The density across crystals of space group P31m that contain silicon and the search for a chosen value

Calculations with PBE in the unnamed plane-wave code are used to search 8 crystals of space group P31m that contain silicon for one whose density comes to 6.0 g/cm³, allowing a deviation of 0.1 g/cm³, with one candidate calculated at a time.

Each candidate's mean atomic mass is available beforehand and is given in the following table.

```
candidate   mean atomic mass (u)
SiGe2Pb3C6                  72.3
SiGe6Sn5                    88.1
Si2GePb3C6                  68.5
Nb5Mn5Si6                   56.7
Zr5Mn5Si6                   56.2
MgZn2Si3N6                  26.9
V5Mn5Si6                    43.6
Mg2ZnSi3N6                  23.5
```

Previous results for crystals of space group P31m that contain silicon suggest a common trend: where the mean atomic mass is higher, the density is mostly higher as well, and the search draws on this.

1. The search opens with V5Mn5Si6, for which the density comes to 5.8 g/cm³.
2. The result lies below the target, so the next candidate should have a higher mean atomic mass. This is Zr5Mn5Si6, whose mean atomic mass is 56.2 u, and it yields 5.9 g/cm³.

This is accordingly the crystal that the search set out to find.